### Searching crystals that contain tungsten for a target formation energy

We screened 14 crystals that contain tungsten for a formation energy of -0.3664 eV/atom, within 0.0300 eV/atom, by calculating one candidate at a time with PET-MAD-S 1.6 in UPET 0.3.1.

Prior calculations supplied the volume per atom for the candidates, which is tabulated as follows.

```
candidate,structure,volume per atom (Å³)
NbW3,Fm-3m,16.4
KWN2F,P4/mmm,13.2
WMoSi4,Cmmm,13.3
WSiGe,I4mm,14.2
Ta2W2C3N,Fmm2,10.8
WMo3N4,C2/m,10.0
W3Si4Ge2,C2/m,13.9
WGe2,I4/mmm,15.0
TaNbW12,Cmmm,16.2
ZrTi2WGe4,I-4m2,17.7
HfWCN,Pmn2_1,11.3
ZrWC,Pm,13.3
W2MoC3,R32,10.5
WMo2Si6,C222,13.3
```

Candidates were chosen according to earlier findings for crystals that contain tungsten, in which a larger volume per atom mostly accompanied a higher formation energy.

First, -0.1445 eV/atom was obtained for W3Si4Ge2.

Since the value exceeded the target, the next candidate was chosen with a smaller volume per atom. The calculation for KWN2F (13.2 Å³) yielded -1.0194 eV/atom.

The value lay below the target, and the search moved to a larger volume per atom. The candidate WMoSi4, with a volume per atom of 13.3 Å³, gave -0.3864 eV/atom.

The candidate WMoSi4 met the target of -0.3664 eV/atom with -0.3864 eV/atom, after three runs.